**A search over the biaxial strain in the (11-20) plane for a chosen band gap of CdZnS2 (P3m1)**

Using PBEsol in VASP 6.6.1, we seek the biaxial strain in the (11-20) plane for which the band gap of CdZnS2 (P3m1) comes to 1.15 eV, allowing a tolerance of 0.02 eV. Because the runs could be performed only at 0, +1.5, +3 and +4.5 %, the search for the wanted value is restricted to these settings.

At 0 %, the initial run gives 1.29 eV.

With the first run at a limit of the range and its value too high, the search could move in one direction only. It turned next to +3 %, and the result was 0.98 eV.

Following a linear estimate of about +1.4 % from the last two runs, we take the closest available setting, +1.5 %, which gives 1.14 eV.

The result falls within the tolerance, which ends the search after three runs.